This search looks for the share of Ge replaced by Sn that brings the lattice parameter c of GeSe2 (I-42d) to 9.5593 Å, to within 0.0600 Å, using PBEsol calculations in the unnamed plane-wave code. The workflow accepts 0, 25, 50, 75 and 100 % as settings and no others.

Starting at 50 %, the run returns 10.0582 Å.
Too high, but a single run cannot show which way to move. The second run, at 0 %, yields 9.5903 Å.
The target is met at 0 %, with 9.5903 Å. This took two runs.